Identification of a crystal of prescribed mean nearest-neighbour distance among crystals of space group Amm2

A mean nearest-neighbour distance of 2.667 Å, to within 0.030 Å, is sought among 16 crystals of space group Amm2. One candidate at a time is calculated with r2SCAN in GPAW. The following table gives the mean atomic mass, already known, for every candidate.

| candidate | mean atomic mass (u) |
|---|---|
| Mo3B2C | 53.6 |
| Pd5IrSi2Ge | 94.8 |
| ZrSnPb2O6 | 72.0 |
| TaNbWP3 | 91.8 |
| Ga4SbAs3 | 78.2 |
| LiNi3Cu3Ge | 55.8 |
| Nb2Ru3MoSi3 | 74.4 |
| Al3GaSb2As2 | 68.0 |
| CdCu4HgSn2Te8 | 114.1 |
| TiWSi4 | 57.3 |
| SrCa3Zn2P4 | 46.3 |
| TiTaNb2Ru4 | 102.4 |
| Hf2SnPbO6 | 77.9 |
| SiGe6Pb | 83.9 |
| LiAg3Pd2H4 | 54.7 |
| BaSn2PbO6 | 67.8 |

Earlier results for crystals of space group Amm2 show that a higher mean atomic mass mostly goes with a larger mean nearest-neighbour distance. This is used to guide the choice of candidates.

1. For LiAg3Pd2H4, the first candidate, a mean nearest-neighbour distance of 1.815 Å is calculated.
2. Since the result is too low, a higher mean atomic mass is required. The candidate TiTaNb2Ru4 (102.4 u) gives 2.675 Å.

This is the crystal that was sought, and the search ends after two runs.